## Determination of the pressure at which ZrNb5N6 (R32) attains a specified density

This entry documents a search for the pressure at which ZrNb5N6 (R32) attains a density of 8.189 g/cm³ (tolerance 0.008 g/cm³), using PBE in SIESTA. Calculations are available only at the following settings: 0, 1.5, 3 and 6 GPa.

The search begins at 0 GPa, where the result is 8.037 g/cm³. As pressure raises the density, and the value obtained so far was too low, the search continued with 1.5 GPa. The result was 8.076 g/cm³. From the last two points, a linear estimate puts the target at roughly 5.8 GPa. The nearest setting is 6 GPa, where the result is 8.194 g/cm³. As the result falls within the tolerance, the search is complete.